## Search among crystals that contain aluminium for a target maximum zone-centre phonon frequency without LO shift

The question is which of 9 crystals that contain aluminium has a maximum zone-centre phonon frequency without LO shift of 707.07 cm⁻¹, within 10.00 cm⁻¹. The maximum zone-centre phonon frequency without LO shift is calculated with PBE+D3(BJ) in the unnamed plane-wave code, one candidate at a time.

Input data: the mean nearest-neighbour distance of each candidate, from earlier calculations.

| candidate | structure | mean nearest-neighbour distance (Å) |
|---|---|---|
| Al8Se5S3 | P3m1 | 2.4000 |
| AlAuF4 | Cmmm | 1.9201 |
| AlS | P6_3mc | 2.3104 |
| ScAlTe3 | P3m1 | 2.7456 |
| Al2Ga2Se3S | P3m1 | 2.4248 |
| AlCuSe2 | R-3m | 2.3251 |
| Al2GaBN4 | P-6m2 | 1.7579 |
| AlBiO3 | R-3 | 1.9482 |
| Al2TeSe | R3m | 2.5481 |

Guide for the search: earlier results for crystals that contain aluminium. In these, the maximum zone-centre phonon frequency without LO shift is mostly lower where the mean nearest-neighbour distance is larger.

Run 1: Al2GaBN4. Result: 966.50 cm⁻¹. Too high. The next pick is AlS, whose mean nearest-neighbour distance is larger, at 2.3104 Å. It gives 500.70 cm⁻¹. Linear estimate: mean nearest-neighbour distance of about 2.0656 Å. Nearest remaining candidate: AlBiO3, at 1.9482 Å. Result: 705.76 cm⁻¹. Its value meets the target of 707.07 cm⁻¹ within the tolerance. The search stops with this crystal.